In search of the right share of As replaced by P: the effective electron mass of Al4Ga2Sb3As3 (Pm)

Calculations with PW91, performed in GPAW, are used to locate the share of As replaced by P at which Al4Ga2Sb3As3 (Pm) has an effective electron mass of 0.06 mₑ, within 0.01 mₑ. The atomic positions and cell shapes come from a prior relaxation at the PBEsol level. Calculations are available only at the following settings: 0, 33.3, 66.7 and 100 %.

A first calculation at 33.3 % yields 0.09 mₑ. Because the value is above the target and its trend is not yet known, the next run is placed at 66.7 %. It gives 0.11 mₑ. That moved away from the target. The search therefore turns to the opposite side, at 0 %, which yields 0.06 mₑ. This meets the target within the tolerance, and three runs were needed in all.